A wanted work function within a set of films with (110) faces that contain tellurium

Which of these 13 films with (110) faces that contain tellurium has a work function of 3.18 eV, within 0.06 eV? We calculate the work function with PBEsol in the unnamed code, one candidate at a time.

From earlier calculations we already know the mean nearest-neighbour distance of every candidate. These values are collected in the following table.

| candidate | crystal structure | film | mean nearest-neighbour distance (Å) |
|---|---|---|---|
| InPb4Te5(110) | I4/mmm | 6.4 Å | 2.994 |
| Sc5GeTe4(110) | I4/m | 12.9 Å | 2.736 |
| Cr3Te4(110) | C2/m | 11.2 Å | 2.651 |
| PtSnTe4(110) | Imma | 8.5 Å | 2.693 |
| Ag4TeSe5(110) | I4/m | 12.3 Å | 2.641 |
| ThBaTe4(110) | C2/m | 17.1 Å | 3.092 |
| Cd2TeSe(110) | – | 8 Å, Te at the surface | 2.778 |
| La2BiTe(110) | I4_1/amd | 9.2 Å | 3.173 |
| Pd4As4TeSe3(110) | – | 9 Å, Te at the surface | 2.466 |
| ReMoTe2S2(110) | Imm2 | 5.0 Å | 2.452 |
| In5AuTe3(110) | – | 12 Å, Au at the surface | 2.858 |
| La3PTe2(110) | I4/mmm | 9.5 Å | 2.951 |
| In5TlTe3(110) | – | 12 Å, Tl at the surface | 2.954 |

Earlier results for films with (110) faces that contain tellurium show that those with a larger mean nearest-neighbour distance mostly have a smaller work function. We use this to guide the choice.

The search starts at Sc5GeTe4(110), and the work function we obtain is 3.36 eV. The result is above the target, so the next candidate should have a larger mean nearest-neighbour distance. We take Cd2TeSe(110), whose mean nearest-neighbour distance is 2.778 Å, and get 4.78 eV. This is a reminder that mean nearest-neighbour distance is only a guide. The result for Cd2TeSe(110) went the wrong way, and the search goes on. Since we are above the target, we move to a larger mean nearest-neighbour distance. The candidate is La2BiTe(110) (3.173 Å), and it gives 3.22 eV. So this crystal fits the target within the tolerance, and we stop here.